We are looking for an elastic constant C11 of 57.20 GPa, within 2.00 GPa, among 8 crystals that contain tellurium. The elastic constant C11 is calculated for one crystal at a time, with PET-OMAD-S in UPET. From earlier calculations we already know the volume per atom of every candidate:

| candidate | structure | volume per atom (Å³) |
|---|---|---|
| BePbTeS | R3m | 22.43 |
| KInTe2 | I4/mcm | 33.27 |
| BaTaTe3 | P6_3/mmc | 30.64 |
| Pb3TeSeS | P3m1 | 29.07 |
| ZnBeCdTe3 | P3m1 | 27.99 |
| SnPbTeSe | R3m | 29.73 |
| LiInTe2 | I-42d | 32.39 |
| NaLiHgTe2 | P-4m2 | 30.17 |

Earlier results for crystals that contain tellurium show that those with a larger volume per atom mostly have a lower elastic constant C11. We use this to guide the choice. The first candidate is BePbTeS. Its elastic constant C11 comes out as 99.33 GPa. Since the result exceeds the target, the next candidate has a larger volume per atom. This is Pb3TeSeS (29.07 Å³), which gives 77.46 GPa. That's above the target. Next is LiInTe2, whose volume per atom is larger at 32.39 Å³, and it gives 36.46 GPa. Using a linear estimate through the last two points, we aim for a volume per atom of about 30.71 Å³. That leads us to BaTaTe3, with 30.64 Å³, and the result is 66.11 GPa. The search ends without finding a suitable crystal. By our rule and the values computed so far, the volume per atom should lie between 30.64 Å³ and 32.39 Å³, yet none of the remaining candidates falls there. The closest result was for BaTaTe3, which gave 66.11 GPa.